Among 16 crystals that contain boron, one with a minimum direct gap of 11.41 eV, within 0.30 eV, is sought. Calculations use PBE0@PBE in GPAW, one candidate per run. Before the calculations, each structure was relaxed with PBEsol.

The candidates, with their known mean atomic mass:

\begin{tabular}{lr}
\hline
candidate & mean atomic mass (u) \\
\hline
TaBO4 (I4\_1/amd) & 42.6 \\
Ba2Zr6BCl17 (I4/m) & 55.2 \\
MgSnB2O6 (R-3) & 26.1 \\
BN (zinc blende) & 12.4 \\
CsBSe3 (P2\_1/c) & 76.1 \\
AlGaB2N4 (P3m1) & 21.8 \\
AlInB2N4 (P3m1) & 27.4 \\
Mg3B2O6 (Pnnm) & 17.3 \\
AlBN2 (R3m) & 16.5 \\
GaBSbP (P3m1) & 58.3 \\
AlBP2 (P3m1) & 24.9 \\
AlIn2BN4 (Pm) & 40.4 \\
GaBPN (P3m1) & 31.4 \\
BPSe4 (I-4) & 59.6 \\
GaInB2N4 (Amm2) & 32.8 \\
AlBAs2 (R3m) & 46.9 \\
\hline
\end{tabular}

Earlier results for crystals that contain boron show that those with a higher mean atomic mass mostly have a smaller minimum direct gap. This guides the choice of the next candidate.

The search starts with AlBN2: minimum direct gap is 6.00 eV. BN follows, chosen for its lower mean atomic mass of 12.4 u. Result: 11.35 eV. With this result inside the tolerance, this crystal is the answer. The search ends.